The target is a lattice parameter a of 3.67 Å ± 0.01 Å for GaSe (R3m). The pressure is varied, and each setting is evaluated with HSE06+D3 in VASP. Of all conceivable settings, runs are possible only at 0, 1.5, 3 and 4.5 GPa.

The first setting tested was 3 GPa, giving 3.70 Å. As the result is too high and pressure usually shortens the lattice parameters, the search was moved accordingly. With 4.5 GPa, 3.68 Å was obtained. This lies within the tolerance, and the search was completed.